Task: find which of 13 films with (100) faces has a net spin moment per atom of 1.07 μB, within 0.08 μB. The net spin moment per atom is calculated for one candidate at a time with PBEsol in SIESTA. All structures were first relaxed with PBE and then used as input. The candidates and their densities of states near the Fermi level, as obtained in earlier calculations, are listed here.

```
candidate       crystal structure                    film  DOS within 0.2 eV of the Fermi level (states/eV per atom)
VO2(100)                 P4_2/mnm                   4.6 Å                                                       0.42
NbVO4(100)                  I-4m2                   7.8 Å                                                       0.48
TiVO4(100)                  I-4m2                   5.7 Å                                                       0.30
MnFeNi2(100)                I-4m2                   3.6 Å                                                       1.06
YTiO3(100)                   Pnma                  11.4 Å                                                       0.30
TiTa3NbC5(100)                  –  9 Å, Ti at the surface                                                       0.38
AlFe6AsN2(100)              I-42m                   5.2 Å                                                       0.99
NiPt2Mo(100)                    –  9 Å, Ni at the surface                                                       1.18
MnFe6(100)                   C2/m                   4.4 Å                                                       1.38
BaCoNiAs2(100)              I-4m2                   8.1 Å                                                       0.73
Fe2Ni3(100)                  C2/m                  10.8 Å                                                       1.07
FePt2Mo(100)                    –  9 Å, Fe at the surface                                                       1.04
Ni3Pt(100)                   C2/m                   8.5 Å                                                       1.72
```

Among films with (100) faces, a higher density of states near the Fermi level has mostly gone with a larger net spin moment per atom in earlier results, and the search uses this to choose the next candidate.

First candidate: MnFe6(100). Calculated net spin moment per atom: 2.51 μB. Since the result is above target, NbVO4(100) is chosen for its lower density of states near the Fermi level of 0.48 states/eV per atom. It gives 0.33 μB. Linear estimate from the last two points: density of states near the Fermi level about 0.79 states/eV per atom. The closest remaining candidate is BaCoNiAs2(100), at 0.73 states/eV per atom, which yields 0.00 μB. Against the rule of thumb, the result for BaCoNiAs2(100) increased the distance to the target. Density of states near the Fermi level does not account for everything, so further candidates are calculated. Since the result is below target, Fe2Ni3(100) is chosen for its higher density of states near the Fermi level of 1.07 states/eV per atom. It gives 1.51 μB. The last two results, joined by a straight line, point to a density of states near the Fermi level of roughly 0.97 states/eV per atom. Next: AlFe6AsN2(100) (0.99 states/eV per atom), result 1.02 μB. This is the crystal that was looked for, and the search ends.